Which of 9 crystals that contain gallium has a Young's modulus of 110.49 GPa within 0.30 GPa? Candidates are calculated one at a time with PBE+D3(BJ) in the unnamed plane-wave code. Known volumes per atom of the candidates, from earlier calculations, are as follows.

```
candidate	structure	volume per atom (Å³)
GaIn2Se3	P1	27.626
GaTe	P6_3/mmc	29.989
GaSe	P6_3mc	24.500
Al3GaTe2Se2	P3m1	27.360
GaIn3Se3S	P3m1	27.305
GaS	NiAs type	17.845
Ga3InTe2Se2	P3m1	28.262
GaIn3TeSe3	Cm	29.562
AlGa2In3Se6	Cm	24.223
```

Within crystals that contain gallium, earlier results link a larger volume per atom to a lower Young's modulus in most cases. The selection relies on this.

Starting with GaIn2Se3, the calculated Young's modulus is 40.46 GPa. The result is below the target, so the next candidate has a smaller volume per atom: GaS, at 17.845 Å³. It gives 110.59 GPa. The target of 110.49 GPa is met by this crystal, and the search stops here.